This study identifies, by calculation, the biaxial strain in the (0001) plane required for the volume per atom of GeC (P3m1) to equal 11.589 Å³ within 0.050 Å³. All runs use r2SCAN as implemented in the unnamed plane-wave code. The search is restricted to the discrete settings -4.5, -3, -1.5 and 0 %.

The first calculation, at 0 %, gives 11.905 Å³. The present value is too high. Because stretching a crystal usually gives it more volume, the appropriate next setting is -3 %, and this yields 11.278 Å³.

The last two runs, joined by a straight line, indicate a setting of about -1.5 %. The nearest available choice is -1.5 %, returning 11.589 Å³. The result agrees with 11.589 Å³ to within the tolerance, so the search ends here, after three runs in total.